Finding the share of Cd replaced by Mn that gives CdS (wurtzite) the gap between filled and empty levels we want

So, for CdS (wurtzite): which share of Cd replaced by Mn brings its gap between filled and empty levels to 0.05 eV, to within 0.05 eV? We'll work it out with LDA, using Quantum ESPRESSO. We can only run it at 0, 5.56, 12.5 and 25 %, so those are the settings to pick from.

We start at 0 % and get 0.97 eV.

Here the first run already used the outermost setting and landed too high. With only one side left to try, we take 5.56 %, and the result is 0.60 eV.

From a straight line through the last two runs, the target should be around 13.8 %. We run at 12.5 %, the nearest available setting, and get 0.50 eV.

The last step went the right way but not far enough, so we go further, to 25 %. That gives 0.04 eV.

This is close enough to 0.05 eV, within the tolerance, so the search is done after four runs.

To hit 0.05 eV exactly, interpolation between the runs suggests about 24.73 %.